The target is an elastic constant C33 of 390 GPa, within 10 GPa. The candidates are 8 crystals that contain niobium. They are calculated one after the other with PET-MAD-S 1.6 in UPET.

For each candidate, the volume per atom is known from earlier calculations. The table shows these values.

| candidate | structure | volume per atom (Å³) |
|---|---|---|
| NbCu2Pt | P4/mmm | 14.4 |
| NbZn2BAs4 | I-4 | 20.7 |
| Nb6CN2 | P312 | 13.7 |
| TiTa2Nb3N6 | P3m1 | 10.7 |
| HfNbC | R3m | 15.1 |
| Li2NbBiO6 | R3 | 11.0 |
| TaNb2AlW4 | P4/mmm | 16.5 |
| NbWSiC | P3m1 | 13.1 |

Among crystals that contain niobium, those with a larger volume per atom mostly have a lower elastic constant C33. We use this trend to choose the next candidate.

1. NbCu2Pt is calculated first and gives 171 GPa.
2. The result is below the target, so we pick a crystal with a smaller volume per atom. This is TiTa2Nb3N6, with 10.7 Å³. It yields 697 GPa.
3. By a linear estimate, the target corresponds to a volume per atom of about 12.9 Å³. Among those left, NbWSiC (13.1 Å³) is closest. The calculation gives 449 GPa.
4. A straight line through the last two results puts the target at a volume per atom of about 13.7 Å³. Of the remaining candidates, Nb6CN2 comes nearest, at 13.7 Å³. It gives 318 GPa.

The search ends without a match. The results so far and the search rule place the wanted volume per atom between 13.1 Å³ and 13.7 Å³. None of the untried candidates falls in that range. The closest result was 449 GPa, for NbWSiC.